Biaxial strain in the (111) plane and the density of Ge (diamond)

Target: a density of 5.30 g/cm³ ± 0.02 g/cm³ for Ge (diamond), by adjusting the biaxial strain in the (111) plane. Calculations: Tersoff, LAMMPS 22 Jul 2025. Runs are restricted to -2, -1, 0, +1 and +2 %, and no other settings can be requested.

Starting at +1 %, the result is 5.24 g/cm³. The current result is too low, and stretching a crystal usually lowers its density. The search therefore moves to −1 % and obtains 5.42 g/cm³. A straight line through the last two runs reaches the target at about +0.3 %. The nearest available setting is 0 %, which gives 5.33 g/cm³. Between 0 % and +1 % there is no further setting, and the target 5.30 g/cm³ lies between their results. Neither is within the tolerance. The closest result is 5.33 g/cm³, from 0 %. Interpolating linearly, the target would be met at about +0.3 %.